# Finding the share of Cl replaced by Br at which YTaCl8 (P2) reaches a target lattice parameter c

To answer at which share of Cl replaced by Br the lattice parameter c of YTaCl8 (P2) reaches 6.332 Å within 0.020 Å, runs with PBE+D3(BJ) in VASP are carried out. Within this work, runs are possible at 0, 37.5, 50, 87.5 and 100 % and at no other settings.

First, 87.5 % is tried, giving 6.501 Å.
The value is too high. Which way to move is not yet known from one run, so 100 % is tried next and gives 6.562 Å.
A straight line through the last two runs reaches the target at about 53 %. The nearest available setting is 50 %, and it gives 6.376 Å.
The last two runs, joined by a straight line, place the target at about 38 %. At 37.5 %, the nearest setting to that, the result is 6.324 Å.
Since this result is close enough to the target of 6.332 Å, the search ends.